Calculations with PBEsol in VASP 6.6.1 are used to find the biaxial strain in the (001) plane at which the electronic permittivity of Cs2NaInCl6 (Fm-3m) comes to 3.013, to within 0.004. Calculations are available only at -1.6, -0.8, 0, +0.8 and +1.6 %.

The first run, at 0 %, gives 2.972. The value is too low, and one run alone does not indicate the direction of change. A second run at +1.6 % is therefore made, giving 2.931.

A straight line through the last two runs reaches the target at about -1.60 %. The nearest available setting lies at -1.6 %, where the result is 3.012. With this result inside the tolerance, the search is complete after three runs.